The aim is to find the biaxial strain in the (100) plane at which the minimum direct gap of ZnCdTeSe (Pmm2) comes to 1.793 eV, within 0.003 eV, using B3LYP calculations in VASP. Relaxation of the structures had been done with PBE in advance. The accessible settings are limited to -2.4, -1.6, -0.8 and 0 %, and no intermediate values can be run.

At 0 %, the first run gives 1.617 eV. Because the opening run used the extreme setting and fell short of the target, the remaining options all lie on one side of it. Next in line is −1.6 %, with a result of 1.794 eV.

Here the result falls within the tolerance, which concludes the search. By interpolation, the setting for exactly 1.793 eV is about −1.591 %.